## Matching a target change in volume per atom within a set of aluminium-doped crystals that contain oxygen

A search is made among 16 aluminium-doped crystals that contain oxygen for a change in volume per atom of −2.83 %, within 0.20 %. One candidate at a time is calculated, with PET-OMat-S in UPET.

Values of distance to the site's neighbours from earlier calculations are given for each candidate in the table below.

\begin{tabular}{lrrr}
\hline
candidate & crystal structure & defect & mean distance to neighbours (Å) \\
\hline
Mg2Zn3O5 & Cm & Al-doped, cell of 30 atoms & 1.82 \\
Zn2Sn3O8 & P6\_3mc & Al-doped, cell of 26 atoms & 1.87 \\
Ni3TeO6 & R3 & Al-doped, cell of 40 atoms & 1.98 \\
HfGeO4 & Cmmm & Al-doped, cell of 24 atoms & 1.97 \\
Hf2SiSnO8 & I-4m2 & Al-doped, cell of 48 atoms & 1.77 \\
Cd2SnO4 & Pbam & Al-doped, cell of 28 atoms & 1.99 \\
SiO2 & P3\_221 & Al-doped, cell of 54 atoms & 1.74 \\
ZrHfTi2O8 & Cm & Al-doped, cell of 36 atoms & 1.95 \\
YScSi2O7 & C2 & Al-doped, cell of 33 atoms & 1.77 \\
Ni2SiO4 & spinel & Al-doped, cell of 28 atoms & 1.81 \\
CoPdO2 & R-3m & Al-doped, cell of 28 atoms & 1.90 \\
MgZn3O4 & Amm2 & Al-doped, cell of 32 atoms & 1.81 \\
ScGa2InO6 & R3 & Al-doped, cell of 40 atoms & 1.97 \\
ZrTiO4 & Pmn2\_1 & Al-doped, cell of 24 atoms & 1.88 \\
GeO2 & P4\_2/mnm & Al-doped, cell of 24 atoms & 1.91 \\
ZnWO4 & P2/c & Al-doped, cell of 24 atoms & 1.97 \\
\hline
\end{tabular}

Among aluminium-doped crystals that contain oxygen, a larger distance to the site's neighbours has mostly gone with a smaller change in volume per atom in earlier results. The choice is guided by this.

First candidate: Al-doped HfGeO4. Result: −0.10 %.

The value lies above the target. A larger distance to the site's neighbours is therefore sought, and Al-doped Cd2SnO4, at 1.99 Å, gives −2.86 %.

This crystal matches the target, so the search is stopped. Total: two runs.